## Which pressure brings the lattice parameter c of TiSnPb2O6 (P4/mmm) to a set value?

The task is to find the pressure at which TiSnPb2O6 (P4/mmm) has a lattice parameter c of 8.05 Å, within 0.01 Å. Calculations with PBE in CP2K 2026.2 provide the answer. For this task, you pick your runs from 0, 3, 6 and 12 GPa and from nothing else.

Run one uses 0 GPa and returns 8.10 Å. So far the result is too high. We know that pressure usually shortens the lattice parameters. This tells us which side to search, and the next run uses 6 GPa, which gives 8.01 Å. A straight line through the last two runs reaches the target at about 3.3 GPa. The nearest available setting is 3 GPa, which gives 8.05 Å. With this result the search is complete.